Finding the strain along [001] under uniaxial stress that gives LiMgAs (half-Heusler) the wanted minimum direct gap

Calculations with HSE06@PBE in GPAW were used to determine the strain along [001] under uniaxial stress for which LiMgAs (half-Heusler) reaches a minimum direct gap of 2.309 eV, within 0.004 eV. All structures were relaxed with PBE before these calculations. The available runs are restricted to -0.75, 0, +0.75 and +1.5 %, and intermediate settings were not computed.

Starting at -0.75 %, we obtain 2.352 eV. With the first run at an extreme setting giving too high a value, there was only one way to go, and 0 % was run next, giving 2.350 eV. Since the value moved toward the target without reaching it, we went on to +1.5 %, which yields 2.272 eV. A straight line through the last two runs reaches the target at about +0.79 %. The nearest available setting is +0.75 %, which gives 2.312 eV. The result falls within the tolerance, so no further runs are needed. In total the search took four runs.

For reference, the runs just described are summarised below in the order in which they were performed.

| strain (%) | minimum direct gap (eV) |
|---|---|
| -0.75 | 2.352 |
| 0 | 2.350 |
| 1.5 | 2.272 |
| 0.75 | 2.312 |